Finding the share of Si replaced by Ge that gives Si (I4/mmm) the volume per atom I want

The question is at which share of Si replaced by Ge the volume per atom of Si (I4/mmm) reaches 23.42 Å³, within 0.20 Å³, and CHGNet 0.3.0 calculations in the chgnet package are used to find it. Runs are only possible at 0, 37.5, 62.5, 87.5 and 100 %, so the answer has to come from one of those settings.

At 87.5 %, the first result is 24.48 Å³.

That is higher than wanted. To find out in which direction to move, a second run was done at 37.5 %, with the result 22.67 Å³.

A straight line through the last two runs reaches the target at about 58 %. The nearest available setting is 62.5 %, which gives 23.55 Å³.

That meets the target within the tolerance, so we can stop here.

To keep track of everything, I have put all the runs in one table, in the order they were done.

```
share replaced (%),volume per atom (Å³)
87.5,24.48
37.5,22.67
62.5,23.55
```